Search over biaxial strain in the (110) plane for a chosen volume per atom of SiGe (zinc blende)

The task is to find the biaxial strain in the (110) plane at which the volume per atom of SiGe (zinc blende) reaches 21.0 Å³, within 0.1 Å³. Each run is a PBEsol calculation in Quantum ESPRESSO. Calculations can be performed at -1, 0, +1 and +2 % only.

The initial run is made at 0 % and gives 21.2 Å³. The current value is too high. Since stretching a crystal usually gives it more volume, the next run uses -1 %, which gives 20.9 Å³. This value is close enough to the target, and the search stops here.